## Matching a set formation energy within a group of crystals that contain aluminium

Which of 14 crystals that contain aluminium has a formation energy of -0.70 eV/atom, within 0.10 eV/atom? The formation energy is calculated for one candidate at a time, with PBE in VASP 6.6.1.

The table lists the candidates with their known mean atomic mass.

```
candidate     structure  mean atomic mass (u)
CaAl2In2           Imm2                 64.74
ScAl2Sb3          P-6m2                 77.37
AlNi6Sn2          P-62m                 68.51
AlFeNiRu          F-43m                 60.65
AlH3O3       P2_12_12_1                 11.14
Al2GaBBi4          P3m1                121.30
Al3Ga2As3P2         R3m                 50.71
Al6Sb3AsP2         P31m                 55.34
HfAl             P4/mmm                102.74
BaAl9Fe2         P6/mmm                 40.99
Li2VAlO4           P2/m                 19.48
AlCuS2           Pmn2_1                 38.66
AlIn3BiP3          Amm2                 84.17
Y2VAlO7              Cm                 33.43
```

For crystals that contain aluminium, earlier results link a higher mean atomic mass with a higher formation energy in most cases. The choice of the next candidate followed this rule. The search starts with Al3Ga2As3P2. The result is -0.46 eV/atom. This exceeds the target. BaAl9Fe2 is chosen next, since its mean atomic mass of 40.99 u is lower. The result is -0.32 eV/atom. The value for BaAl9Fe2 moved away from the target, against expectation. The mean atomic mass is therefore not the whole story. The search goes on. With the result above the target, Y2VAlO7 is chosen for its lower mean atomic mass of 33.43 u. It gives -3.13 eV/atom. A straight line through the two latest results points to a mean atomic mass near 39.97 u. AlCuS2 has a mean atomic mass of 38.66 u, the closest among those left. The result is -0.72 eV/atom. This crystal is the one sought. The search needed four runs in total.